To find which of 13 crystals that contain fluorine comes within 0.10 g/cm³ of a density of 3.21 g/cm³, I ran LDA+U in SIESTA 5.4.2 for one candidate at a time.

For every candidate, the mean atomic mass is known in advance:

| candidate | structure | mean atomic mass (u) |
|---|---|---|
| NiF2 | rutile | 32.2 |
| Ti2BrN2F | Pmm2 | 37.1 |
| BaCuSF | P4/nmm | 63.0 |
| MgF2 | rutile | 20.8 |
| FeF2 | rutile | 31.3 |
| MgV2ZnF10 | C2 | 27.3 |
| ZnF2 | rutile | 34.5 |
| VZnF5 | C2/c | 30.2 |
| RbMnF3 | cubic perovskite | 39.5 |
| RbCdF3 | cubic perovskite | 51.0 |
| MgVF5 | C2/c | 24.3 |
| MnF2 | rutile | 31.0 |
| BaAgSF | P4/nmm | 74.1 |

Earlier results for crystals that contain fluorine show that those with a higher mean atomic mass mostly have a higher density. I used this to choose the candidates.

The search begins with VZnF5, whose density is 4.17 g/cm³.

The result is above the target, so I took MgF2, with a lower mean atomic mass of 20.8 u. It gives 3.24 g/cm³.

That meets the target of 3.21 g/cm³, and the search stops after two runs.